### Finding the uniaxial strain along z that gives BAs (zinc blende) a target pressure

At which uniaxial strain along z does the pressure of BAs (zinc blende) come to 3.63 GPa, within 0.30 GPa? Calculations with PBEsol in the unnamed code answer the question. A run is possible at -3, -2.5, -2, -1.5, -1, -0.5, +0.5, +1, +1.5, +2 and +2.5 %, and at no setting in between or beyond.

A first run at -3 % returns 4.54 GPa.

The current value is too high, and stretching a crystal lowers the pressure in it. The search therefore continues with -0.5 %, where it finds 0.71 GPa.

From a linear estimate through the last two points, the target lies near -2.41 %. We take -2.5 %, the nearest setting, and get 3.73 GPa.

That matches the target of 3.63 GPa within the tolerance, and the search ends after three runs.

This table collects the runs described so far and keeps their order of execution.

| strain (%) | pressure (GPa) |
|---|---|
| -3 | 4.54 |
| -0.5 | 0.71 |
| -2.5 | 3.73 |